### Cu3Ag3SnSb (Pmm2) and pressure: a step-by-step search for a wanted mean nearest-neighbour distance

Our question is at what pressure the mean nearest-neighbour distance of Cu3Ag3SnSb (Pmm2) reaches 2.725 Å, allowing a tolerance of 0.004 Å. To answer it, we run calculations with PBEsol in GPAW 26.7.0. Only 0, 4, 8 and 16 GPa are available as settings for the runs, and any answer must be chosen from among them.

To get started, we calculate at 0 GPa and obtain 2.759 Å. With a value that is too high, we can use what physics tells us to pick the next setting. In this case pressure usually brings the atoms closer together, which points toward 8 GPa, and that setting gives 2.724 Å. The result lies within the tolerance, which means the search is finished. Reaching 2.725 Å took two runs. By interpolating between our results, we find that exactly 2.725 Å corresponds to about 7.77 GPa.